Which crystal has a heat capacity at 300 K of 24.97 J/(K·mol of atoms), within 0.07 J/(K·mol of atoms)? There are 9 crystals with the fcc structure to choose from. We calculate the heat capacity at 300 K for one at a time, with r2SCAN in VASP 6.6.1.

Earlier calculations give the volume per atom of each candidate. They are listed below.

| candidate | volume per atom (Å³) |
|---|---|
| Rh | 13.759 |
| Pt | 15.332 |
| Ru | 13.605 |
| Au | 17.557 |
| Mn | 10.403 |
| Ir | 14.291 |
| Pd | 14.984 |
| Cu | 11.461 |
| Pb | 31.189 |

To choose, we look at earlier results for crystals with the fcc structure. There, a higher heat capacity at 300 K mostly goes with a larger volume per atom.

For Ru, the first candidate, we get 24.83 J/(K·mol of atoms).

This is too low. So we pick a crystal with a larger volume per atom: Pd, with 14.984 Å³. It gives 25.79 J/(K·mol of atoms).

By a linear estimate, the target needs a volume per atom of about 13.806 Å³. The nearest crystal left is Rh, with 13.759 Å³. Its value is 24.83 J/(K·mol of atoms).

The value falls short of the target. Next is Ir, with a larger volume per atom, namely 14.291 Å³. The calculation gives 24.92 J/(K·mol of atoms).

This matches the target of 24.97 J/(K·mol of atoms), so this crystal is the answer.